Biaxial strain in the (0001) plane as a means of adjusting the static permittivity of Ca3LiMgB3N6 (R-3m)

Calculations with PBEsol in the unnamed code were used to find the biaxial strain in the (0001) plane at which Ca3LiMgB3N6 (R-3m) has a static permittivity of 17.07, within 0.40. Only the settings 0, +1.2, +2.4 and +3.6 % can be computed.

The initial run at 0 % resulted in 15.82.

The search began at an extreme setting. That run gave a value below the target. All remaining candidates therefore lie on one side. The next run, at +1.2 %, gives 17.28. This meets the tolerance. In total, the search required two runs.